# Al2GaInSbAs3 (Pm): finding the pressure that gives the wanted lattice parameter b

Here we look for a pressure that brings the lattice parameter b of Al2GaInSbAs3 (Pm) to 4.102 Å. The tolerance is 0.004 Å. The runs use PET-OMAD-S in UPET. Only a fixed set of settings can be run: 0, 1, 2 and 3 GPa.

First run: at 0 GPa, we get 4.132 Å. With the value too high, we look to what we know: pressure usually shortens the lattice parameters. This points to 2 GPa, which gives 4.077 Å. The linear estimate from the last two runs is about 1.1 GPa. The nearest setting is 1 GPa. There we get 4.103 Å. That is within the tolerance, so the search stops here.